Using VASP with PBEsol, we search for the biaxial strain in the (110) plane that brings the mean nearest-neighbour distance of Lu3InC (Pm-3m) to 2.540 Å within 0.001 Å. No setting other than -0.8, 0, +0.8 and +1.6 % can be sampled.

Starting from 0 %, the calculation gives 2.555 Å.

The value obtained so far is too high. It is known that stretching a crystal usually moves its atoms apart, so the search moves to -0.8 % and obtains 2.540 Å.

This value falls inside the tolerance, which concludes the search.